Tuning the volume per atom of GeSnSe4 (I-4) by strain along [100] under uniaxial stress

The question addressed here is what strain along [100] under uniaxial stress gives GeSnSe4 (I-4) a volume per atom of 32.187 Å³, allowing a deviation of 0.030 Å³. It is answered by calculations with PET-OMat-S in UPET. Runs can be carried out at -3, -2, -1 and 0 % and at no other settings.

At -1 %, the initial calculation yields 32.058 Å³.

So far the value is too low. It is known that stretching a crystal usually gives it more volume. The search therefore continues with 0 %, and the result is 32.197 Å³.

This result is close enough to the target, within the stated tolerance, and the search ends at this point.

Between the runs, interpolation gives about -0.07 % as the setting for precisely 32.187 Å³.